At what strain along [001] under uniaxial stress is the volume per atom of InBSb2 (P-4m2) equal to 25.616 Å³, within 0.020 Å³? PBEsol calculations in VASP 6.6.1 give the answer. Runs are possible only at the following settings: -1.5, 0, +1.5 and +3 %.

The first run, at 0 %, gives 25.419 Å³.
The current value is too low. It is known that stretching a crystal usually gives it more volume. This points to +3 %, and the run there gives 25.623 Å³.
This is within the tolerance of the target, so the search ends.
Between the runs, the target of 25.616 Å³ lies at about +2.90 %.